This search looks for the pressure at which Ta2O5 (I4/mmm) reaches a minimum direct gap of 1.79 eV, within 0.01 eV. I ran the calculations with PBE in Quantum ESPRESSO. In this setup, runs are possible only at 0, 2.5, 5 and 10 GPa.

I began with a run at 10 GPa, which gave 1.96 eV.

Because the first result was too high at the extreme setting, only one side of the range is left to search. I took 2.5 GPa next and obtained 1.79 eV.

The result lies within the tolerance of the target, so no further runs are needed.